Reaching a target minimum direct gap in CsF (rock salt) by adjusting the pressure

The question here is at which pressure the minimum direct gap of CsF (rock salt) reaches 7.706 eV, within 0.010 eV. We answer it with HSE06@PBE calculations in GPAW 26.7.0. The crystal structures had been relaxed beforehand with r2SCAN. The available settings are limited to 0, 1, 2, 3 and 4 GPa.

Starting at 4 GPa, the result is 7.479 eV. The value from the first run, made at one end of the range of settings, is too low. The remaining candidates all lie on one side of it. Taking 2 GPa next, we get 7.619 eV. A straight line through the last two runs reaches the target at about 0.8 GPa. The nearest setting available is 1 GPa, which gives 7.675 eV. Drawing a straight line through the last two results, we expect the target near 0.4 GPa. We take the closest available setting, 0 GPa, and get 7.727 eV. No setting reaches the target. The settings 0 GPa and 1 GPa are neighbours, and the target of 7.706 eV lies between their results, but neither result is within the tolerance. The closer one is 0 GPa, with 7.727 eV. A straight line between the two results would reach the target at about 0.4 GPa.

To close this part, the table below shows each of the runs in turn, in the order they were made.

| pressure (GPa) | minimum direct gap (eV) |
|---|---|
| 4 | 7.479 |
| 2 | 7.619 |
| 1 | 7.675 |
| 0 | 7.727 |